Goal for Al3In2N5 (R-3m): find the biaxial strain in the (0001) plane that gives a volume per atom of 10.06 Å³, to within 0.03 Å³. Runs are done in VASP at the PBE level. Runs can be done only at -1.2, 0, +1.2 and +2.4 %.

At 0 % the result is 10.25 Å³.

Stretching a crystal usually gives it more volume. With the value too high, that points to -1.2 % as the next setting. Result: 10.05 Å³.

This meets the target of 10.06 Å³. Search ends.